Using PET-OMat-S in UPET, we searched for the share of Pb replaced by Ge at which the lattice parameter a of MgHgPb2As4 (I-4) came to 8.5533 Å, within 0.0200 Å. Because runs were possible at 0, 25, 50, 75 and 100 % only, the search was restricted to this set of settings.

A first run was made at 0 %. It gave 8.8561 Å. With the first result too high at the outermost setting, only one direction was left to search. I then ran 50 %, and it gave 8.6991 Å. A linear estimate based on the last two runs gave about 96 %. The run at the nearest available setting, 100 %, gave 8.5474 Å. The result was within the tolerance, and the search ended here after three runs.